Finding the share of Zn replaced by Cd for a target density in Zn4SeS3 (Amm2)

We look for the share of Zn replaced by Cd at which Zn4SeS3 (Amm2) has a density of 4.59 g/cm³. A deviation of up to 0.04 g/cm³ is accepted. The calculations use Stillinger-Weber in LAMMPS. We can run calculations at the following settings only: 0, 25, 50, 75 and 100 %.

The first setting tried is 75 %. The calculation gives 4.94 g/cm³. This value is too high. One run does not show which way to go. A second run is therefore made at 50 %. It gives 4.79 g/cm³. A straight line through the last two runs reaches the target at about 17 %. The nearest available setting is 25 %. It gives 4.60 g/cm³. The result falls inside the tolerance. The search is complete.